Calculations with LDA, performed in VASP 6.6.1, are used to determine the biaxial strain in the (001) plane at which the density of Co2B (I4/mcm) equals 8.77 g/cm³ to within 0.01 g/cm³. Calculations are available only at the following settings: 0, +1, +2 and +3 %.

The first run, at +2 %, gives 8.60 g/cm³. The result up to this point is too low. Given that stretching a crystal usually lowers its density, the setting +1 % is examined next. It gives 8.68 g/cm³. A linear estimate from the two latest runs gives approximately -0.1 %. The nearest available setting is 0 %, where the result is 8.77 g/cm³. The target is reached at 0 %, where the calculated value is 8.77 g/cm³.